Calculations with SCAN in VASP were run one candidate at a time to find which of 10 crystals that contain tellurium had a density of 8.020 g/cm³, within 0.100 g/cm³.

The known mean atomic mass of each candidate is given below.

```
candidate,mean atomic mass (u)
MgHgTe2 (I-42d),120.0
PbTe (NiAs type),167.4
ScTe (P6_3/mmc),86.3
CaTe (rock salt),83.8
Mg2BeCd2HgTe6 (Pm),104.1
PbTe (rock salt),167.4
Zn2TeSe (R3m),84.3
SnPb3Te4 (Cmmm),156.3
MgTe (wurtzite),76.0
ZnCdTe2 (P3m1),108.2
```

For crystals that contain tellurium, earlier results had shown that the mean atomic mass and the density mostly rose together, with a higher mean atomic mass giving a higher density. We relied on this when choosing.

The calculation for the first candidate, ScTe, gave 5.651 g/cm³. Because the last result was too low, SnPb3Te4, with a higher mean atomic mass of 156.3 u, was calculated next and gave 7.695 g/cm³. That was too low, so a crystal with a higher mean atomic mass came next: PbTe (NiAs type), whose mean atomic mass was 167.4 u. It gave 7.966 g/cm³. With this result close enough to 8.020 g/cm³, the search among the crystals was complete.